**Finding a target minimum direct gap among crystals of three elements**

Finding which of the 13 crystals of three elements has a minimum direct gap of 1.115 eV, within 0.100 eV, meant calculating the candidates one after the other, which I did with SCAN+rVV10 in VASP 6.6.1.

Earlier calculations give the volume per atom for every candidate, and I have collected these in the following table.

```
candidate                  volume per atom (Å³)
Mg2ZnS3 (P-3m1)                            16.9
BaBiO3 (R-3)                               16.5
SrBi2O6 (P-31m)                            15.9
NaTaO3 (cubic perovskite)                  12.2
NaYO2 (R-3m)                               13.5
YAgO2 (R-3m)                               16.3
ScSiS3 (P-31m)                             21.4
Al2CO (I-42d)                              11.1
BaCN2 (R-3m)                               20.1
KNbO3 (P4mm)                               12.8
Be2SeS (P-4m2)                             15.6
AlAgS2 (P3m1)                              18.0
CdGeP2 (I-42d)                             22.2
```

Since earlier results for crystals of three elements show that a larger volume per atom mostly comes with a smaller minimum direct gap, I let this guide the choice. To begin with I took AlAgS2, which gave 2.397 eV. To bring the value down, the next candidate needed a larger volume per atom, so I took ScSiS3 (21.4 Å³), which gave 1.369 eV. On a straight line through the previous two points the target falls at a volume per atom of about 22.2 Å³. Taking the nearest candidate left, CdGeP2 (22.2 Å³), gave 1.180 eV. This is therefore the crystal the search was meant to find, reached after three runs.